The aim is to find, among 13 crystals that contain zirconium, one with a density of 3.54 g/cm³, within a tolerance of 0.20 g/cm³. The calculations use PBE in VASP and are done one candidate at a time. Each candidate's mean atomic mass is known in advance and appears in the table below.

| candidate | mean atomic mass (u) |
|---|---|
| Zr2Pd2Se (Pmmm) | 94.9 |
| Zr2B (P4_2/mmc) | 64.4 |
| ZrH (Pmmm) | 46.1 |
| Mg6ZrN (F-43m) | 31.4 |
| ZrO5 (P-62m) | 28.5 |
| Zr3PN3 (Pm-3m) | 49.5 |
| Zr2C3 (P-3m1) | 43.7 |
| ZrO2 (I4_1/amd) | 41.1 |
| Na3ZrHf (Pm-3m) | 67.7 |
| Zr2NbN3 (P-4m2) | 52.9 |
| Zr2Nb (cubic Laves) | 91.8 |
| Mg3ZrN2 (I4/mmm) | 32.0 |
| Li3ZrO (P-3m1) | 25.6 |

We rely on a trend seen in earlier results for crystals that contain zirconium. Those with a higher mean atomic mass mostly have a higher density. Starting with Zr3PN3, we obtain 5.31 g/cm³. The result lies above the target, so the search moves to a lower mean atomic mass. Li3ZrO, at 25.6 u, gives 2.41 g/cm³. From a linear estimate based on the last two results, the target should lie at a mean atomic mass of roughly 34.9 u. We take Mg3ZrN2, whose mean atomic mass of 32.0 u is nearest, and get 3.60 g/cm³. The target of 3.54 g/cm³ is met by Mg3ZrN2, at 3.60 g/cm³, after three runs.